Which of 11 films with (010) faces has an electron affinity of 5.022 eV, within 0.070 eV? The electron affinity is calculated with PBEsol+D3(BJ) in GPAW, one candidate at a time. Structures used here were relaxed beforehand with PBE. Each candidate's band gap, known from earlier calculations, is shown in the table.

```
candidate,crystal structure,film,band gap (eV)
Cd2HgTe2Se(010),Imm2,9.2 Å,0.9
BaSeS(010),Cc,9.8 Å,1.2
AlGa2As3(010),Imm2,12.2 Å,0.9
Al2InAs3(010),Imm2,6.2 Å,0.2
BiSeCl(010),Pnma,4.2 Å,2.3
SnSiO4(010),Cmmm,9.8 Å,1.2
Al5GaAs4P2(010),Cm,18.0 Å,0.9
AlIn2As2P(010),Cm,4.2 Å,1.8
Ge2Sn2C(010),Cm,3.9 Å,0.6
LiInSe2(010),Pna2_1,17.1 Å,1.7
LiBC5(010),Amm2,11.5 Å,0.3
```

The choice is guided by earlier results for films with (010) faces: where the band gap is larger, the electron affinity is mostly smaller.

Starting with BiSeCl(010) gives 3.224 eV. Too low. Turning to a smaller band gap, the next candidate is Cd2HgTe2Se(010) (0.9 eV), which gives 4.362 eV. Below target, so the search moves to a smaller band gap: LiBC5(010) at 0.3 eV gives 4.761 eV. Since the result falls short of the target, Al2InAs3(010) follows, with a smaller band gap of 0.2 eV, and yields 5.012 eV. This is the crystal that was looked for. It meets 5.022 eV, and the search needed four runs.